**The formation energy of crystals that contain titanium and the search for a target value**

Among 10 crystals that contain titanium, we looked for a formation energy of −0.700 eV/atom, within 0.050 eV/atom. The formation energy was computed with optB88-vdW in CP2K for one candidate at a time.

For each candidate, the mean nearest-neighbour distance is known from earlier calculations, as shown in the following table.

| candidate | structure | mean nearest-neighbour distance (Å) |
|---|---|---|
| TiPd | CsCl type | 2.75 |
| TiN | rock salt | 2.13 |
| TiMoSi2 | Pmc2_1 | 2.50 |
| ZrTi3Ge2 | I4mm | 2.71 |
| Ti2TeSeC | Cmcm | 2.35 |
| TiNbSeS3 | P3m1 | 2.50 |
| HfTi2CN2 | I4/mmm | 2.13 |
| TiMo3Te8 | P-6m2 | 2.78 |
| Ti2SiGe | C2/m | 2.62 |
| TiSn3Se3S5 | Pm | 2.59 |

We guided the choice by a trend seen in earlier results for crystals that contain titanium. Those with a larger mean nearest-neighbour distance mostly show a higher formation energy.

The first candidate is TiMo3Te8. Its formation energy is −0.322 eV/atom.

The result exceeds the target. Ti2SiGe, with its smaller mean nearest-neighbour distance of 2.62 Å, gives −0.434 eV/atom.

To lower the result, we chose TiMoSi2, whose mean nearest-neighbour distance is smaller (2.50 Å). This gives −0.359 eV/atom.

For TiMoSi2, the value went the wrong way. The mean nearest-neighbour distance alone does not decide the result. To lower the result, we chose Ti2TeSeC, whose mean nearest-neighbour distance is smaller (2.35 Å). This gives −0.674 eV/atom.

This crystal meets the target of −0.700 eV/atom, and the search ends.